At which pressure does the band gap of YScInN3 (C2/m) come to 0.944 eV, within 0.005 eV? We answered this with PBEsol calculations in Quantum ESPRESSO 7.5. Only 0, 4, 8, 12 and 16 GPa are available as settings for the runs.

The run at 0 GPa gives 1.056 eV. An extreme setting was tried first. It gave a value that was too high, which left settings on one side only. The second run, with 4 GPa, gave 1.031 eV. From a straight line through the last two results, the target lies at about 17.9 GPa. At 16 GPa, the closest setting, the value is 0.947 eV. With 0.947 eV at 16 GPa, the target is met after three runs.